## Tuning the in-plane stress of Sc6GaN7 (Immm) by biaxial strain in the (100) plane

The question is which biaxial strain in the (100) plane gives Sc6GaN7 (Immm) an in-plane stress of -3.823 GPa, allowing a deviation of 0.500 GPa. I answer it with UPET 0.3.1, at the PET-MAD-S 1.6 level. I can only run calculations at the following settings: -1, -0.5, +0.5 and +1 %.

I start at +0.5 % and obtain 2.317 GPa. So far the result is too high. It is known that more stretching needs more tensile stress. This points me to -0.5 %, and that run gives -2.410 GPa. On a straight line through the last two runs the target lies at about -0.80 %, so I go to -1 %, the nearest setting on offer. It gives -4.920 GPa. Since the settings -1 % and -0.5 % are adjacent and bracket -3.823 GPa without either coming within the tolerance, no setting satisfies the target. I take -1 %, with -4.920 GPa, as the closest result. Linear interpolation between the two suggests about -0.78 %.